In search of the right biaxial strain in the (100) plane: the volume per atom of HfTi5C3N3 (Cm)

At which biaxial strain in the (100) plane does the volume per atom of HfTi5C3N3 (Cm) reach 10.391 Å³, within 0.030 Å³? Calculations with PBEsol in VASP 6.6.1 are used to answer this question. Within this study, a crystal can be computed at 0, +1.2, +2.4 and +3.6 % only.

Starting at +1.2 % gives a value of 10.199 Å³.

It is well established that stretching a crystal usually gives it more volume. As the current result was too low, the setting +3.6 % was the sensible next choice, and it returned 10.583 Å³.

Drawing a straight line through the last two points places the target near +2.4 %. The run is made at +2.4 %, the nearest possible setting, and returns 10.390 Å³.

With this result inside the tolerance, the search is complete after three runs.

All runs mentioned in the preceding account appear in the table below, listed in the order in which they were performed.

| strain (%) | volume per atom (Å³) |
|---|---|
| 1.2 | 10.199 |
| 3.6 | 10.583 |
| 2.4 | 10.390 |